**Dependence of the band gap of WMoSeS3 (P3m1) on the biaxial strain in the (0001) plane**

At what biaxial strain in the (0001) plane does the band gap of WMoSeS3 (P3m1) come to 0.493 eV, within 0.020 eV? To find out, calculations were run with LDA in PySCF. Structural relaxation was done separately, with r2SCAN+D3(BJ), before the properties were calculated. Calculations are available only at the settings -1.2, 0, +1.2 and +2.4 %.

The first run, at 0 %, gives 0.817 eV. Since the result is too high and its dependence on the setting is not yet known, a second calculation is made at +2.4 %, giving 0.501 eV. This meets the target of 0.493 eV within the tolerance, and the search concludes after two runs.